Here we search for one setting. What pressure brings the lattice parameter a of Na2La2SbCl5 (I4/mmm) to 5.79 Å? We accept any result within 0.02 Å. The runs use SevenNet 0.13.0 with SevenNet-l3i5+D3(BJ). We can only run the calculation at a fixed set of settings. These are 0, 2, 4, 6 and 8 GPa.

Run one, at 0 GPa, gives 6.10 Å.
We are too high at the moment. Recall that pressure usually shortens the lattice parameters. This points us to 2 GPa, which gives 5.99 Å.
A linear estimate gives about 5.6 GPa. We pick 6 GPa, the closest available setting. The run gives 5.79 Å.
This is close enough to the target of 5.79 Å. We stop here.